Among 14 crystals of three elements, a crystal with a density of 2.90 g/cm³ is sought, with a tolerance of 0.30 g/cm³. Each candidate is calculated in turn, using PET-OMat-S in UPET. The mean atomic mass of each candidate is already known and listed below.

| candidate | mean atomic mass (u) |
|---|---|
| Nb2Co3Ni (P6_3/mmc) | 70.22 |
| MgSnO3 (Pnma) | 38.20 |
| NiAg2Sn (Pmmn) | 98.29 |
| Co3Cu3Sb2 (P4mm) | 76.37 |
| RuMoS5 (I4mm) | 51.05 |
| TaMo2Si6 (C222) | 60.15 |
| TaNbB2 (P4/mmm) | 73.87 |
| CrCdF4 (I4/mcm) | 40.07 |
| Mg3SbAs (Cmme) | 53.92 |
| NiCuIr (P3m1) | 104.82 |
| In2SbAs (P1) | 106.58 |
| CaTiGa4 (P6/mmm) | 61.14 |
| SrPH (R3m) | 39.87 |
| Pd2TeS3 (P2_1) | 72.77 |

For crystals of three elements, earlier results link mean atomic mass and density. Those with a higher mean atomic mass mostly have a higher density. This relation guides the choice. In2SbAs is calculated first. The result is 5.37 g/cm³. Since the result is too high, NiAg2Sn is chosen next for its lower mean atomic mass of 98.29 u. It yields 9.58 g/cm³. The rule of thumb fails for NiAg2Sn, whose result moved away from the target. The mean atomic mass does not determine everything. Since the result lies above the target, a crystal with a lower mean atomic mass is taken next: RuMoS5, at 51.05 u, which gives 2.74 g/cm³. The result meets the target of 2.90 g/cm³ within the tolerance. This crystal is the one sought, and the search ends after three runs.